## The share of Se replaced by Te at which SnPbSeS (R3m) reaches a target maximum zone-centre vibration frequency

Which share of Se replaced by Te yields a maximum zone-centre vibration frequency of 176.67 cm⁻¹ (within 2.00 cm⁻¹) for SnPbSeS (R3m)? We answer with PBEsol calculations in the unnamed plane-wave code. Runs are possible at 0, 33.3, 66.7 and 100 %, and at no other setting.

We start at 0 % and obtain 185.93 cm⁻¹. We start at the end of the available settings, and the value comes out too high. The remaining settings all lie on one side, so we take 66.7 % next and find 172.03 cm⁻¹.

A linear estimate puts the target at about 44 %. The closest available setting is 33.3 %, which yields 180.23 cm⁻¹. The target 176.67 cm⁻¹ lies between the results for 33.3 % and 66.7 %, which are neighbouring settings, but neither result falls within the tolerance. The closest is 33.3 %, with 180.23 cm⁻¹. A straight line between the two results reaches the target at about 48 %.